Calculations with PET-OMAD-S in UPET 0.3.1 are used to locate the strain along [110] under uniaxial stress at which the volume per atom of TiAl (P4/mmm) equals 15.77 Å³ to within 0.01 Å³. Runs are available only at -2.4, -1.6, -0.8 and 0 %.

Run 1 at −0.8 %: 15.74 Å³. Because stretching a crystal usually gives it more volume, a value that is too low calls for a move toward 0 %. That run gives 15.77 Å³. This is within the tolerance, and the search ends.